A target volume per atom among crystals that contain niobium

Goal: a volume per atom of 12.448 Å³, within 0.700 Å³, among 11 crystals that contain niobium. Method: PBE in the unnamed code, applied to one candidate after another.

For each candidate, the mean atomic mass is already known:

```
candidate    structure  mean atomic mass (u)
NbAl2N3          P-6m2                    31
Hf2NbO2           C2/m                    96
Nb2SnSe         P6/mmm                    96
NbAl3Pb           Cmmm                    76
NbSb       zinc blende                   107
NbAs         CsCl type                    84
ZrNb2N4           C2/m                    48
BaNbI6           Fm-3m                   124
Nb2B3C          P4/mmm                    38
Nb2WSe5           P3m1                    96
Nb3Sn         P6_3/mmc                    99
```

The trend holds within crystals that contain niobium. Earlier results link a higher mean atomic mass to a larger volume per atom in most cases. So the mean atomic mass guides the choice.

The first candidate is NbSb. Its volume per atom comes out as 31.168 Å³. The last result is too high. So the next candidate has a lower mean atomic mass: NbAl3Pb, at 76 u. It gives 26.071 Å³. Too high. The next choice is ZrNb2N4, whose mean atomic mass is lower, at 48 u. Its result is 12.436 Å³. That crystal meets the target of 12.448 Å³. The search ends after three runs.